We search for the biaxial strain in the (10-10) plane at which the volume per atom of Cd6SeS5 (P3m1) equals 26.534 Å³ within 0.030 Å³, using optB88-vdW in CP2K. Runs can only be done at -0.8, 0, +0.8 and +1.6 %. Nothing in between is available.

A first run at +1.6 % gives a value of 27.086 Å³. The value so far is too high. Since stretching a crystal usually gives it more volume, the next run moves to +0.8 %, which gives 26.907 Å³.

A straight line through the two latest runs crosses the target at about -0.87 %. The run at -0.8 %, nearest to this, gives 26.551 Å³. The target of 26.534 Å³ is met within the tolerance, and the search finishes after three runs.